### Tuning the density of YB6 (Pm-3m) by pressure

Calculations with PBEsol in the unnamed plane-wave code were used to determine at which pressure the density of YB6 (Pm-3m) came to 3.971 g/cm³, within 0.010 g/cm³. Runs could be performed only at 0, 2.5, 5, 7.5 and 10 GPa.

The search began at 0 GPa, which gave 3.771 g/cm³.

Because pressure raises the density, and the value obtained so far was too low, the appropriate next setting was 2.5 GPa. It gave 3.824 g/cm³.

A straight line through the last two runs reached the target at about 9.4 GPa. The nearest available setting was 10 GPa, which gave 3.971 g/cm³.

Since this fell within the tolerance, the search stopped after three runs.